### Ni (fcc): adjusting the thickness of a film with (111) faces to set the density of states near the Fermi level

To find the thickness of a film with (111) faces at which Ni (fcc) has a density of states near the Fermi level of 2.038 states/eV per atom (within 0.008 states/eV per atom), I ran LDA (VWN) calculations in FLEUR MaX-R8.1. All geometries come from an earlier relaxation with PBE. We can run the calculations at 6.1, 8.1, 10.2 and 12.2 Å and at no other setting.

At 12.2 Å, the first calculation gives 1.880 states/eV per atom. The first result, taken at the outermost setting, was under the target. The search can only move one way from there, so 8.1 Å followed, giving 1.906 states/eV per atom. The direction was right, but the step was too small. Going further to 6.1 Å gives 2.039 states/eV per atom. That result is within the tolerance of the target, which ends the search.